We wanted to find the strain along [11-20] under uniaxial stress at which the maximum zone-centre phonon frequency without LO shift of BN (P6_3/mmc) came to 1405.61 cm⁻¹, within 2.00 cm⁻¹, and answered this with r2SCAN+rVV10 calculations in VASP 6.6.1. Runs could be carried out only at -1.5, -1, -0.5 and 0 %, so the search was restricted to these settings.

The search started with a run at 0 %, which gave 1362.58 cm⁻¹. With the first run at the end of the available range and its result too low, every remaining candidate lay on one side. We took -1 % next and obtained 1391.29 cm⁻¹.

According to a straight line through the two latest points, the target lay near -1.50 %. A run at -1.5 %, as close to this as possible, gave 1405.33 cm⁻¹. The value was within the tolerance of the target, which ended the search.

All runs from this exercise are collected in the following table in the order in which they were made.

| strain (%) | max. phonon at Γ, no LO shift (cm⁻¹) |
|---|---|
| 0 | 1362.58 |
| -1 | 1391.29 |
| -1.5 | 1405.33 |